The in-plane stress of GaSb (zinc blende) as the biaxial strain in the (001) plane is varied

Using SevenNet-l3i5 in SevenNet, we searched for the biaxial strain in the (001) plane at which GaSb (zinc blende) has an in-plane stress of -0.5 GPa, within 0.1 GPa. Only -2, -1, +1 and +2 % are available as settings for the runs.

At -2 %, the result is -0.9 GPa. The current result is too low. Because more stretching needs more tensile stress, the search moved to -1 %, which gave -0.5 GPa. The result is close enough to -0.5 GPa, so no further runs were needed.